A target defect formation energy among oxygen vacancies

Which of 11 oxygen vacancies has a defect formation energy of 5.0 eV, within 0.1 eV? To find out, we calculate the defect formation energy with PBEsol in the unnamed plane-wave code, one candidate at a time. Before starting, it helps to look at the maximum shift of a host atom of the candidates, which earlier calculations have already provided.

```
candidate  crystal structure                                               defect  max. shift of a host atom (Å)
BaSrTi2O6                R3m            O vacancy (5-fold site), cell of 39 atoms                          0.172
CaCO3                   R-3c                          O vacancy, cell of 39 atoms                          0.285
ZrHfGe2O8                I-4            O vacancy (site 2 of 2), cell of 23 atoms                          0.346
Ti2SiGeO8                 C2            O vacancy (site 2 of 4), cell of 23 atoms                          0.568
TaVAl2O8                  Cm            O vacancy (site 5 of 8), cell of 35 atoms                          0.509
RuWO4                P-42_1m   O vacancy (next to 1 Ru and 2 W), cell of 23 atoms                          0.265
SrTiO3                I4/mcm            O vacancy (6-fold site), cell of 39 atoms                          0.161
Mg2ZnCdO4             P4/mmm  O vacancy (next to 2 Cd and 4 Mg), cell of 31 atoms                          0.644
Si2GeSnO8                 P1            O vacancy (site 6 of 8), cell of 23 atoms                          0.623
Ba2SiO4                 Pnma            O vacancy (site 1 of 3), cell of 27 atoms                          0.155
Zn4SiSnO8                I-4           O vacancy (next to 1 Si), cell of 27 atoms                          0.804
```

For oxygen vacancies, earlier results show that the maximum shift of a host atom and the defect formation energy mostly move in opposite directions, so that a larger maximum shift of a host atom goes with a lower defect formation energy. We used this trend to pick the next candidate.

1. Our first choice is the O vacancy in BaSrTi2O6, with a calculated defect formation energy of 5.3 eV.
2. We need to bring the value down, so the next crystal should have a larger maximum shift of a host atom. We pick the O vacancy in CaCO3 (0.285 Å) and get 5.0 eV.

So this is the crystal that was sought, and the search ends at this point.